**Pressure as a means to set the mean nearest-neighbour distance of HfTi2NbSi4 (Pmmm)**

Using the unnamed code with r2SCAN, we search for the pressure that brings the mean nearest-neighbour distance of HfTi2NbSi4 (Pmmm) to 2.5888 Å within 0.0010 Å. The accessible settings are restricted to 0, 2, 4 and 6 GPa.

The run at 0 GPa returns 2.5991 Å. The result so far is too high. Given that pressure usually brings the atoms closer together, 4 GPa is run next and yields 2.5843 Å. Linear estimation puts the target at about 2.8 GPa. The nearest setting available is 2 GPa, giving 2.5914 Å. No available setting reaches the target of 2.5888 Å within tolerance. The results for the neighbours 2 GPa and 4 GPa lie on either side, with 2 GPa closest at 2.5914 Å. A straight line between them meets the target at about 2.7 GPa.